Of 14 films with (001) faces that contain oxygen, the one whose electron affinity equals 5.0 eV to within 0.1 eV is to be identified. Calculations are done singly, with PBE using CP2K. The structures used here are those obtained from a relaxation with PBEsol.

The table below lists the band gap of the candidates, taken from previous calculations.

| candidate | crystal structure | film | band gap (eV) |
|---|---|---|---|
| TiSiO4(001) | P2/c | 8.9 Å | 1.651 |
| MgTi2O5(001) | Cmcm | 5.0 Å | 2.746 |
| GaInO3(001) | C2/m | 5.9 Å | 0.778 |
| ZrTiO4(001) | C2/m | 14.5 Å | 2.866 |
| MnWO4(001) | P2/c | 7.5 Å | 0.920 |
| Ti2GeO6(001) | C2 | 5.9 Å | 3.319 |
| YGaO3(001) | C2/m | 12.0 Å | 1.895 |
| YNbO4(001) | P2_1 | 15.8 Å | 2.610 |
| HfTiO4(001) | P2/c | 5.0 Å | 2.882 |
| ZnO(001) | rock salt | 8.5 Å | 0.812 |
| Al2O3(001) | C2/m | 16.4 Å | 2.810 |
| BaSrSnO4(001) | – | 13 Å, Sr at the surface | 2.496 |
| Ag2CO3(001) | P2_1/m | 9.8 Å | 1.188 |
| Na3PS3O(001) | – | 14 Å, O at the surface | 2.333 |

Earlier results for films with (001) faces that contain oxygen show that those with a larger band gap mostly have a smaller electron affinity. This trend guides the choice of candidates here.

First, GaInO3(001) was calculated, giving 5.9 eV.

Too high. Following the rule of thumb, TiSiO4(001) was chosen next for its larger band gap of 1.651 eV, and it gave 4.3 eV.

The straight line through the two latest results met the target at a band gap of about 1.269 eV, and Ag2CO3(001), at 1.188 eV, was the nearest candidate left. It gave 5.0 eV.

This identifies the crystal in question, and no further candidates were examined.